Sought: the thickness of a film with (11-20) faces that gives MgTiB4 (P6/mmm) a density of states near the Fermi level of 0.44 states/eV per atom ± 0.01 states/eV per atom. Method: LDA. Program: VASP 6.6.1. Calculations are available only at 4.5, 6, 7.5 and 9 Å.

Starting at 9 Å, the value obtained is 0.33 states/eV per atom.

Run 1 was placed at a boundary setting and returned a value below the target. All remaining candidates lie on one side of it. The next run, at 6 Å, returned 0.44 states/eV per atom.

This meets the target within the tolerance. No further runs were made.